Which share of La replaced by Y gives LaCd (CsCl type) a volume per atom of 28.691 Å³, to a tolerance of 0.200 Å³? Runs with PET-MAD-S 1.6 in UPET settle the question. Only the settings 0, 33.3, 66.7 and 100 % may be used for the runs.

At 0 %, the starting point, the result is 30.089 Å³. At the extreme setting used first, the value was too high. This leaves only the settings on one side to be tried. The run at 66.7 % gives 27.383 Å³.

Linear estimation from the last two runs suggests 34 %. Taking the nearest available setting, 33.3 %, one obtains 28.701 Å³. That result lies within the tolerance, and the search is complete.

The runs described above are listed below in the order in which they were carried out.

| share replaced (%) | volume per atom (Å³) |
|---|---|
| 0 | 30.089 |
| 66.7 | 27.383 |
| 33.3 | 28.701 |